**Target density: a search across crystals that contain scandium**

I looked for a crystal among 12 crystals that contain scandium with a density of 4.1 g/cm³, within 0.1 g/cm³, calculating the density for one candidate at a time with PET-OMat-S in UPET 0.3.1.

I used the already known mean atomic masses of the candidates, collected in the following table.

| candidate | structure | mean atomic mass (u) |
|---|---|---|
| YScO3 | cubic perovskite | 36.37 |
| Li2Sc2Sn | P4/mbm | 44.50 |
| ScTiO3 | cubic perovskite | 28.16 |
| ScCo4Si | P-6m2 | 51.46 |
| YScInN3 | C2/m | 48.45 |
| ScCuTe2 | P3m1 | 90.93 |
| Y4Sc2GaInN8 | Pm | 46.38 |
| Y2ScGaN4 | P-42m | 43.56 |
| ScNbSn2 | Pmn2_1 | 93.82 |
| Sc2V2NiCu | P4/mmm | 52.34 |
| ScGeBiTe4 | I-4m2 | 119.57 |
| ScVPb2O6 | P4/mmm | 60.63 |

For crystals that contain scandium, earlier calculations show that the density mostly rises with the mean atomic mass: a higher mean atomic mass usually comes with a higher density. This guided my choice. Starting with YScO3, I obtain 4.7 g/cm³. Since the result exceeds the target, the next candidate has a lower mean atomic mass. I took ScTiO3 (28.16 u) and obtained 4.1 g/cm³. This crystal is therefore the one I was looking for.